Find the strain along [0001] under uniaxial stress at which GaAlP2 (P3m1) has a volume per atom of 21.71 Å³, within 0.02 Å³. The runs use GFN1-xTB in tblite. Runs are possible only at -1.6, -0.8, 0, +0.8 and +1.6 %.

Start at +0.8 %: the result is 22.04 Å³.

Because stretching a crystal usually gives it more volume, a result that is too high calls for -0.8 % next. It gives 21.83 Å³.

A straight line through the last two runs reaches the target at about -1.71 %. The nearest available setting is -1.6 %, which gives 21.72 Å³.

This lies within the tolerance, so the search ends after three runs.